We want a crystal with a minimum direct gap of 0.968 eV, to within 0.080 eV, from a list of 9 crystals of three elements. The calculations, with MS-B86bl in VASP, go one candidate at a time. For each of the candidates, the formation energy is known from previous calculations:

\begin{tabular}{lrr}
\hline
candidate & structure & formation energy (eV/atom) \\
\hline
Sr3SeS2 & P-3m1 & -2.15 \\
SrMgO2 & P4/mmm & -2.26 \\
LiNbSe3 & R3c & -0.72 \\
SiSn6O8 & F-43m & -1.44 \\
Si3SnO8 & Pmmm & -2.11 \\
BaSrO2 & P4/mmm & -2.51 \\
SiPb6O8 & F-43m & -1.31 \\
LiNbS3 & R3c & -0.86 \\
MgSiAs2 & I-42d & -0.34 \\
\hline
\end{tabular}

For crystals of three elements, earlier results suggest a useful rule: where the formation energy is higher, the minimum direct gap is mostly smaller. This helps decide which candidate to try.

We start with SiSn6O8. Its minimum direct gap is 1.857 eV.

The result is above the target. Turning to a crystal with a higher formation energy, we pick LiNbSe3 (−0.72 eV/atom) and get 1.021 eV.

That result lies within the tolerance, which makes this crystal the one being sought. The search ends after two runs.